The question here is which of 15 crystals of space group Cmmm has a shear modulus of 16.15 GPa, within 4.00 GPa. The shear modulus was calculated with SevenNet-l3i5 in SevenNet, for one candidate at a time.

From earlier calculations, the mean nearest-neighbour distance of each candidate is known. We list these values here.

| candidate | mean nearest-neighbour distance (Å) |
|---|---|
| TaAlO4 | 1.9545 |
| LaTaO4 | 2.0674 |
| Ta3Nb | 2.8653 |
| IrRuO4 | 1.9773 |
| ScTaO4 | 2.0144 |
| TaSbO4 | 2.0465 |
| TaIrO4 | 2.0125 |
| RbBaFe4As4 | 2.5509 |
| Sc2GaInN4 | 2.2234 |
| ZrHf2SnO8 | 2.0979 |
| WMo2O9 | 1.9260 |
| CaHgF4 | 2.2884 |
| BaSrHf2O6 | 2.2365 |
| AlCu2Pt | 2.5841 |
| YTaO4 | 2.0403 |

Earlier results for crystals of space group Cmmm show that those with a larger mean nearest-neighbour distance mostly have a lower shear modulus. We use this to guide the choice of candidates.

Starting with WMo2O9, we obtain a shear modulus of 93.80 GPa.

The value lies above the target. A crystal with a larger mean nearest-neighbour distance is therefore next: AlCu2Pt, whose mean nearest-neighbour distance is 2.5841 Å. It gives 44.87 GPa.

Too high a value calls for a larger mean nearest-neighbour distance. The next candidate is Ta3Nb, at 2.8653 Å, and it gives 16.68 GPa.

With this result, the crystal is identified after three runs.